**Search over strain along [111] under uniaxial stress for a chosen minimum direct gap in AlAs (zinc blende)**

At which strain along [111] under uniaxial stress does the minimum direct gap of AlAs (zinc blende) come to 1.741 eV, within 0.005 eV? Calculations with PBE in VASP are used to answer this. Calculations are available only at the following settings: -3, -2, -1 and 0 %.

The first run, at 0 %, gives 1.765 eV. With the first value too high at an end of the available range, all remaining settings lie on one side of it. Next comes -2 %, at which the result is 1.708 eV. A linear estimate based on the last two runs gives about -0.8 %. Taking the nearest available setting, -1 %, the result is 1.743 eV. That is close enough to 1.741 eV, and no further runs are made. In total three runs were needed.

Below, the runs set out above are listed in full, in the order in which they were made.

```
strain (%)  minimum direct gap (eV)
0                             1.765
-2                            1.708
-1                            1.743
```